Target: a volume per atom of 13.025 Å³ ± 0.400 Å³, sought among 10 crystals of space group Cmcm that contain tin. Each candidate is a separate MACE-MPA-0 calculation in MACE 0.3.16. The table below gives the known mean atomic mass for every candidate.

```
candidate  mean atomic mass (u)
Sn2Pb3O7                   80.9
ZrSn2                     109.5
MgSn2O5                    42.7
Ni2AuSn                   108.3
Cu2AgSn                    88.4
Sn2PbSeS2                  98.0
Al2SnO5                    31.6
Ni2CuSn                    74.9
ZnSn2O5                    47.8
SrSnO3                     50.9
```

Earlier results for crystals of space group Cmcm that contain tin show that those with a higher mean atomic mass mostly have a larger volume per atom, and this guided the choice of candidates.

A first calculation for ZnSn2O5 returns 13.537 Å³. Too high. Moving to a lower mean atomic mass, the search takes MgSn2O5, at 42.7 u, which returns 13.391 Å³. At 13.391 Å³, MgSn2O5 is close enough to 13.025 Å³, which concludes the search after two runs.